To find the strain along [001] under uniaxial stress that brings the volume per atom of Na4LiBr5 (I4/mmm) to 26.233 Å³ (tolerance 0.010 Å³), we ran a series of PBE calculations in the unnamed code. Within this study, runs can be made at -1, -0.5, 0, +0.5 and +1 % and at no other setting.

At 0 %, the initial calculation yields 26.306 Å³.

At this stage the result was too high. It is known that stretching a crystal usually gives it more volume, so -0.5 % was chosen next, giving 26.234 Å³. This lies within the tolerance, and the search for 26.233 Å³ ended after two runs.